Target: a volume per atom of 9.5 Å³ for MgB2 (P6/mmm), within 0.1 Å³. To get there, the share of Mg replaced by Ti is changed and each run is calculated in Quantum ESPRESSO with PBEsol. We can set up runs at 0, 25, 50, 75 and 100 % and at no other setting.

Beginning with 25 %, the value comes out at 9.1 Å³. With the value below target, the next run goes to 0 % to see the trend. It gives 9.5 Å³. That is within the tolerance of the target, so the search stops here.